We search 10 films with (11-20) faces for an ionisation energy of 5.3 eV, with a tolerance of 0.1 eV, calculating one candidate at a time with PBE+D3 in SIESTA. Before these calculations, all structures were relaxed using PBEsol. Earlier calculations have already provided the band gap for all the candidates, which are listed here.

| candidate | crystal structure | film | band gap (eV) |
|---|---|---|---|
| AlBN2(11-20) | R3m | 8.5 Å | 2.4 |
| ZnCd3Se2S2(11-20) | R3m | 8.2 Å | 1.9 |
| AlInCdO4(11-20) | R3m | 6.6 Å | 1.4 |
| MgZn2CdO4(11-20) | P3m1 | 5.0 Å | 1.8 |
| GaIn2As3(11-20) | P3m1 | 6.3 Å | 0.4 |
| AlGaInSb3(11-20) | P3m1 | 8.9 Å | 0.8 |
| SrClF(11-20) | P6_3/mmc | 4.1 Å | 5.9 |
| Al3AsP2(11-20) | P3m1 | 9.8 Å | 0.9 |
| ZnGeN2(11-20) | R3m | 6.4 Å | 0.9 |
| GaAlAs2(11-20) | P3m1 | 8.0 Å | 1.5 |

Earlier results for films with (11-20) faces show that those with a larger band gap mostly have a higher ionisation energy, and we use this to guide the choice.

1. For GaIn2As3(11-20), the first candidate, the calculated ionisation energy is 4.9 eV.
2. Too low. A larger band gap should help, so AlInCdO4(11-20) is next, with a band gap of 1.4 eV. It gives 6.0 eV.
3. From a straight line through the two most recent results, we need a band gap of about 0.8 eV. AlGaInSb3(11-20), with 0.8 eV, is the closest of the remaining candidates and gives 4.5 eV.
4. The result is below the target, so we move to a crystal with a larger band gap. We choose Al3AsP2(11-20) (0.9 eV), which gives 5.4 eV.

This crystal meets the requirement, so no further candidates need to be checked.